# Target minimum direct gap of Sr2BiAsO6 (I4/m) and the corresponding biaxial strain in the (001) plane

The question is at which biaxial strain in the (001) plane the minimum direct gap of Sr2BiAsO6 (I4/m) comes to 2.30 eV, within 0.01 eV. It was answered by calculations with PBE using CP2K 2026.2. No settings other than -4.5, -3, -1.5 and 0 % can be used in the calculations.

The first run, at -1.5 %, gave 2.25 eV.
As the value was too low and the direction of change was not yet known, a second run was made at -4.5 %. It gave 2.30 eV.
This lies within the tolerance, and the search was ended after two runs.